### A worked search: substitution energy across phosphorus-doped crystals

The task is to find a crystal with a substitution energy of 0.486 eV among 12 phosphorus-doped crystals. A result within 0.100 eV counts. We run r2SCAN+rVV10 in the unnamed code, one candidate at a time.

From earlier calculations, we have the following values of change in volume per atom.

| candidate | crystal structure | defect | change in volume (%) |
|---|---|---|---|
| WMo3Te7Se | P3m1 | P-doped, cell of 48 atoms | −0.789 |
| HfCu2Se3 | C2/m | P-doped, cell of 24 atoms | −1.579 |
| Y4HfN5 | I4/m | P-doped, cell of 30 atoms | 3.595 |
| Ge4SnTe4Se | R3m | P-doped, cell of 30 atoms | −3.448 |
| ZnHgS2 | P3m1 | P-doped, cell of 36 atoms | −0.086 |
| GeBi2Te4 | R-3m | P-doped, cell of 28 atoms | −2.982 |
| Sr2RuO4 | I4/mmm | P-doped, cell of 35 atoms | 3.379 |
| Ge2Sb2Te5 | P-3m1 | P-doped, cell of 36 atoms | −0.507 |
| V2O5 | Pmmn | P-doped, cell of 28 atoms | 5.914 |
| Si5Sn | P3m1 | P-doped, cell of 24 atoms | −0.674 |
| Ni2B | I4/mcm | P-doped, cell of 24 atoms | 3.213 |
| ZrHf2Ta3N6 | P3m1 | P-doped, cell of 48 atoms | 2.165 |

In earlier results for phosphorus-doped crystals, change in volume per atom and substitution energy mostly rise together. So we pick candidates by their change in volume per atom.

First up: P-doped GeBi2Te4. We get a substitution energy of 1.238 eV.

Too high, so the next pick has a smaller change in volume per atom. That is P-doped Ge4SnTe4Se, at −3.448 %, and it comes out at 0.545 eV.

We have found the crystal we were looking for. The search is over.